### Picking a crystal by its band gap among crystals that contain indium

Which of these 14 crystals that contain indium has a band gap of 1.895 eV, within 0.080 eV? We calculate the band gap one candidate at a time with LDA in CP2K. The atoms sit where a prior PBEsol relaxation put them.

This table gives the known mean atomic mass for every candidate.

| candidate | mean atomic mass (u) |
|---|---|
| Ga2In5N7 (R3m) | 58 |
| InAlN2 (I-42d) | 42 |
| In2CdS4 (spinel) | 67 |
| InCuTeS (P1) | 85 |
| YIn3O6 (R3) | 53 |
| In2B2AsPN2 (Pm) | 48 |
| Y2Sc4GaInN8 (Fmm2) | 41 |
| Al2InB3N6 (Cm) | 24 |
| Al2GaInP4 (Cm) | 45 |
| Mn3InO6 (R3) | 38 |
| YScIn4As5N (P3m1) | 82 |
| AlGa2In3AsN5 (P3m1) | 55 |
| Al2GaInN4 (Aem2) | 37 |
| Sc2InN3 (Amm2) | 41 |

The choice follows a trend seen for crystals that contain indium. Earlier results show that a higher mean atomic mass mostly comes with a smaller band gap. The first calculation, for In2B2AsPN2, gives a band gap of 0.000 eV. Too low. We move to a lower mean atomic mass and take Al2InB3N6, with 24 u, which gives 1.927 eV. The search stops with this crystal, since it is the one we were looking for.